Among 9 crystals of space group R-3m, a crystal is sought whose density equals 7.04 g/cm³, within 0.20 g/cm³. Each candidate is calculated in turn with PBE in VASP 6.6.1.

The mean atomic mass is already known for every candidate and is listed below.

| candidate | mean atomic mass (u) |
|---|---|
| Ti2P3 | 37.73 |
| CsSc | 88.93 |
| Al2Pt | 83.01 |
| KP3 | 33.00 |
| TaH4 | 37.00 |
| Na7N3 | 20.30 |
| SiO2 | 20.03 |
| Al3Te2 | 67.23 |
| Tl4Si | 169.12 |

Previous results show a trend within crystals of space group R-3m: a higher mean atomic mass mostly goes with a higher density. The search uses this to choose.

The first candidate is Al3Te2, with a calculated density of 4.55 g/cm³.

The value is below the target. Moving to a higher mean atomic mass, the search turns to CsSc (88.93 u), which gives 3.65 g/cm³.

With CsSc, the value moves away from the target despite the rule of thumb, so the mean atomic mass cannot be all that counts. The search proceeds. Since the result falls short of the target, the next candidate is Tl4Si, with a higher mean atomic mass of 169.12 u. Its result is 6.94 g/cm³.

In total three runs were needed to find the crystal that was looked for.